Setting the maximum zone-centre phonon frequency without LO shift of Si3Ge4Sn (P-43m) by biaxial strain in the (001) plane

The maximum zone-centre phonon frequency without LO shift of Si3Ge4Sn (P-43m) depends on the biaxial strain in the (001) plane. Target: 390 cm⁻¹, tolerance 1 cm⁻¹. Each run is a PBEsol calculation in VASP 6.6.1. Results can be obtained only for -2, -1, 0, +1 and +2 %.

Run 1 at 0 % gives 385 cm⁻¹. Too low. The direction is not yet known. A probe at -2 % gives 395 cm⁻¹.

The last two points, joined by a straight line, hit the target near -1.0 %. Next run: -1 %. Result: 390 cm⁻¹. This falls within the tolerance, and the search is done.

All runs are listed below in the order they were made.

| strain (%) | max. phonon at Γ, no LO shift (cm⁻¹) |
|---|---|
| 0 | 385 |
| -2 | 395 |
| -1 | 390 |